For HfNF (half-Heusler), which strain along [111] under uniaxial stress gives a mean nearest-neighbour distance of 2.1697 Å, to within 0.0040 Å? Calculations with PBEsol, run in the unnamed code, will tell us. The runs are restricted to -3.6, -2.4, -1.2 and 0 %, and no other settings can be used.

The first calculation is made at 0 % and gives 2.2197 Å. At this stage the value is too high. We know that stretching a crystal usually moves its atoms apart, so we move to −1.2 % and obtain 2.1972 Å. From a straight line through the two most recent points, the target lies near −2.7 %. At −2.4 %, the nearest available setting, the result is 2.1767 Å. The last step went in the right direction but not far enough, so the next run is at −3.6 %. It gives 2.1580 Å. The target of 2.1697 Å lies between the results for −3.6 % and −2.4 %, which are neighbouring settings, but neither result falls within the tolerance. The closer of the two is −2.4 %, with 2.1767 Å. A straight line between the two results would reach the target at about −2.8 %.